## Searching crystals that contain magnesium for a chosen Debye temperature

Among 12 crystals that contain magnesium, we search for one with a Debye temperature of 291 K, within 20 K, calculating each candidate in turn with PBEsol in VASP.

Earlier work has calculated the mean nearest-neighbour distance for all candidates. The table lists them.

| candidate | structure | mean nearest-neighbour distance (Å) |
|---|---|---|
| MgZnO2 | I4_1/amd | 2.1010 |
| Mg2ZnCdO4 | P3m1 | 1.9928 |
| MgZnSe2 | Cm | 2.4763 |
| Mg3Hg2S5 | I-4m2 | 2.4768 |
| Mg3PbSe2S2 | Cmmm | 2.6814 |
| Mg3BeSe4 | P-43m | 2.3805 |
| Sr2MgSO6 | Fm-3m | 1.9216 |
| MgCdHgTe3 | Imm2 | 2.8002 |
| NaMgSb | P4/nmm | 2.9796 |
| Mg3Te2Se | Imm2 | 2.6477 |
| K2MgO2 | Immm | 2.2638 |
| MgZn5Te6 | Pmm2 | 2.6402 |

Among crystals that contain magnesium, a larger mean nearest-neighbour distance mostly goes with a lower Debye temperature, according to earlier results. The search uses this to pick its next candidate.

The search starts with Sr2MgSO6. Its Debye temperature is 672 K. To bring the value down, we try Mg3Te2Se, with a mean nearest-neighbour distance of 2.6477 Å, which is larger. It returns 199 K. A linear estimate places the target at a mean nearest-neighbour distance of about 2.5065 Å. The candidate nearest to that is Mg3Hg2S5, at 2.4768 Å, and it gives 228 K. On a straight line, the target sits at a mean nearest-neighbour distance around 2.1055 Å. We pick MgZnO2, whose mean nearest-neighbour distance of 2.1010 Å comes closest, and obtain 659 K. Drawing a straight line through the latest two points, we expect the target at a mean nearest-neighbour distance of about 2.4219 Å. Mg3BeSe4, with 2.3805 Å, is the nearest choice and returns 279 K. This crystal fits the target, and the search finishes after five runs.